### Choosing the pressure at which HfFe2 (P6_3/mmc) attains a required mean nearest-neighbour distance

At which pressure does the mean nearest-neighbour distance of HfFe2 (P6_3/mmc) reach 2.529 Å, to within 0.003 Å? Calculations with PBE in VASP 6.6.1 are used to find out. The choice of settings is limited to 0, 5, 10 and 15 GPa, and no further values can be calculated.

The search starts at 0 GPa. The result there is 2.592 Å. The value so far is too high. Since pressure usually brings the atoms closer together, the next setting to try is 5 GPa, which gives 2.567 Å. Moving in the same direction, since the last step did not go far enough, we try 10 GPa and obtain 2.546 Å. From the last two runs, a linear estimate places the target near 14.0 GPa. The run at 15 GPa, the nearest available, yields 2.528 Å. The result falls within the tolerance, so no further runs are needed. In all, four runs were made.